Which pressure gives Ga3InSe3S (P3m1) a volume per atom of 21.7 Å³, within 0.1 Å³? Runs with LDA in CP2K settle it. Runs are possible only at the following settings: 0, 1.5, 3, 4.5 and 6 GPa.

A run at 0 GPa yields 24.0 Å³. The value so far is too high. Since pressure lowers the volume per atom, the next setting is 3 GPa. It gives 22.2 Å³. A straight line through the last two runs reaches the target at about 3.8 GPa. The nearest available setting is 4.5 GPa, which gives 21.7 Å³. That result is close enough to 21.7 Å³. The search stops after three runs.